Which of 16 crystals that contain niobium has a transverse speed of sound of 2.0 km/s, within 0.1 km/s? We calculate the transverse speed of sound for one candidate at a time, using PBEsol in VASP. The following table gives the mean nearest-neighbour distance of every candidate, taken from earlier calculations.

```
candidate              mean nearest-neighbour distance (Å)
NbAl2Ru (I-4m2)                                      2.753
Ta3NbP4 (C2)                                         2.512
NbInS2O2 (P2_1)                                      2.166
TiNbNO3 (P2_1)                                       1.957
NbGaO4 (I-4m2)                                       1.962
NbGaO4 (P2/c)                                        1.920
NbS (I4_1md)                                         2.490
Nb2SiS (P6_3/mmc)                                    2.515
HfNbN (P4/nmm)                                       2.168
TaNbBi2 (Imm2)                                       2.850
TaNb2B6 (R-3m)                                       1.998
NbRhGe (half-Heusler)                                2.558
Nb6CN2 (P-31m)                                       2.152
NbGaC2 (P6_3mc)                                      2.023
Nb3V (Pmma)                                          2.698
TaNbAl6 (Cmmm)                                       2.705
```

For crystals that contain niobium, earlier results show that the mean nearest-neighbour distance and the transverse speed of sound mostly move in opposite ways. So a larger mean nearest-neighbour distance points to a lower transverse speed of sound. I chose candidates with this in mind.

For NbS, the first candidate, we get 3.9 km/s.

Since the result is too high, we look for a larger mean nearest-neighbour distance. TaNbBi2 has 2.850 Å. Its result is 2.0 km/s.

This is within the tolerance. So this crystal is the one, found after two runs.